This entry determines the pressure at which the minimum direct gap of GaCuO2 (R-3m) reaches 1.789 eV, within 0.010 eV, using PBEsol calculations in FLEUR. Of all possible settings, only 0, 2.5, 5 and 10 GPa are covered by calculations.

The search begins at 0 GPa, with a result of 1.640 eV. Too low a value at the very first setting, which lies at one end of the range, leaves settings on one side only. Of these, 2.5 GPa is tried next and gives 1.719 eV. On a straight line through the previous two results the target falls at about 4.7 GPa. Running at 5 GPa, the nearest setting, gives 1.793 eV. The search is complete after three runs, since the result lies within the tolerance.